Here, 15 crystals that contain indium are candidates for a band gap of 0.8 eV, with a tolerance of 0.1 eV. Their band gaps are calculated singly with r2SCAN, run in GPAW, until one fits.

Earlier calculations provide the formation energy of each candidate, as listed below.

| candidate | formation energy (eV/atom) |
|---|---|
| Al3GaIn2Sb6 (Cm) | −0.2524 |
| ZnIn2Te4 (I-42m) | −0.5049 |
| YSc4AlIn2N8 (C2/m) | −1.3852 |
| AlInAuAs3 (Cm) | −0.1628 |
| ZnIn2Se4 (I-42m) | −0.7590 |
| Ti2InN (P6_3/mmc) | −1.2065 |
| AlInBAs3 (Cm) | −0.2149 |
| InTl2Bi3 (P4/mmm) | 0.0730 |
| NaInSe2 (R-3m) | −1.0096 |
| In3BiTe4Se2 (Imm2) | −0.2090 |
| MgHfInC (P-6m2) | −0.4083 |
| ZnIn4CdO8 (F-43m) | −1.7090 |
| AlIn5As2P4 (Pmm2) | −0.4350 |
| YSc2InN4 (Cmmm) | −1.5045 |
| Al3GaInSb5 (Cm) | −0.2603 |

The choice of candidates is guided by a trend seen in earlier results for crystals that contain indium, in which a higher formation energy is mostly accompanied by a smaller band gap.

1. The first calculation, for ZnIn2Te4, yields 1.1 eV.
2. Since the value is too high, the next candidate should have a higher formation energy. Al3GaInSb5, with −0.2603 eV/atom, gives 1.1 eV.
3. With the value above the target, InTl2Bi3 is chosen for its higher formation energy of 0.0730 eV/atom. Its result is 0.0 eV.
4. A linear estimate from the last two results gives a formation energy of about −0.1694 eV/atom. AlInAuAs3 is nearest among those left. Its formation energy is −0.1628 eV/atom, and it gives 0.0 eV.
5. Too low, then. Moving to a lower formation energy leads to AlInBAs3 (−0.2149 eV/atom), for which the calculation returns 0.6 eV.
6. With the value below the target, Al3GaIn2Sb6 is chosen for its lower formation energy of −0.2524 eV/atom. Its result is 0.8 eV.

The result identifies this crystal as the one sought, which concludes the search.